Our question is at what pressure the mean nearest-neighbour distance of MgCdSn2O6 (R3) reaches 2.0812 Å, allowing a tolerance of 0.0020 Å. To answer it, we run calculations with PBE in VASP. Only 0, 3, 6 and 9 GPa are available as settings for the runs, and any answer must be chosen from among them.

We begin with a first run at 0 GPa, which gives 2.0936 Å. With a value that is too high, we can use what physics tells us to pick the next setting. In this case pressure usually brings the atoms closer together, which points toward 3 GPa, and that setting gives 2.0810 Å. This is close enough to 2.0812 Å to count as a match, so no further runs are needed. In total we made two runs.